A density of 9.676 g/cm³, within 0.090 g/cm³, was sought for Ag (fcc) by varying the share of Ag replaced by Co. All runs were performed with EAM in LAMMPS. Runs are restricted to the settings 0, 25, 50 and 100 %.

The first run, at 100 %, gave 8.760 g/cm³. Since the first run, at the outermost setting, gave too low a value, only one direction was left open. Accordingly, 25 % was examined next, and 10.162 g/cm³ was obtained.

A straight line through the last two runs reaches the target at about 51 %. The nearest available setting, 50 %, gave 9.688 g/cm³. This lies within the tolerance, and the search was ended after three runs.

A complete list of the runs, arranged in order of execution, is given in the following table.

| share replaced (%) | density (g/cm³) |
|---|---|
| 100 | 8.760 |
| 25 | 10.162 |
| 50 | 9.688 |